## Tuning the density of states near the Fermi level of MoP2 (C2/m) by thickness of a film with (100) faces

The target is a density of states near the Fermi level of 0.396 states/eV per atom for MoP2 (C2/m), with a tolerance of 0.020 states/eV per atom. The setting varied is thickness of a film with (100) faces, and each point is calculated with PBE in GPAW. Only 3.7, 7.4, 11.2 and 14.9 Å can be used as settings for the runs.

The first run, at 7.4 Å, gives 0.474 states/eV per atom. This is too high, and one run does not show which way to go. A second run at 14.9 Å gives 0.356 states/eV per atom. With the target bracketed by the runs at 7.4 Å and 14.9 Å, the run at 11.2 Å gives 0.400 states/eV per atom. This meets the target within the tolerance, which ends the search.